## Finding the biaxial strain in the (001) plane that gives GaMo6As (Pm-3) the mean nearest-neighbour distance we want

You wanted to know at which biaxial strain in the (001) plane GaMo6As (Pm-3) has a mean nearest-neighbour distance of 2.543 Å, to within 0.002 Å. I ran PET-MAD-S 1.6 in UPET at several settings to find out. For the setting itself, the options are limited to -2, -1, 0, +1 and +2 %.

I started at −2 %, which gave 2.510 Å. With the current value too low, and given that stretching a crystal usually moves its atoms apart, the sensible next step was 0 %. It produced 2.539 Å. Moving further in the same direction, to +2 %, gave 2.549 Å. From a linear estimate through the last two runs, the target should be at about +0.8 %. At +1 %, the nearest available setting, the result was 2.543 Å. That was close enough, so the search ended after four runs.